We want the density of ScRu (CsCl type) to be 7.454 g/cm³, within 0.009 g/cm³. The question is which biaxial strain in the (001) plane gives this. Calculations with PET-MAD-S 1.6 in UPET 0.3.1 answer it. A calculation is possible at -1, -0.5, 0, +0.5 and +1 %, but at no other setting.

Start with 0 %. The calculation returns 7.433 g/cm³. The value so far is too low. We know that stretching a crystal usually lowers its density. So the next setting is -1 %, on the side this points to. It gives 7.529 g/cm³. The target falls between the values at -1 % and 0 %. The next setting, -0.5 %, lies between them. It gives 7.478 g/cm³. No setting meets the tolerance. The target 7.454 g/cm³ falls between the results for -0.5 % and 0 %, which are neighbouring settings. The closer of the two is 0 %. It gives 7.433 g/cm³. A linear estimate puts the target at about -0.23 %.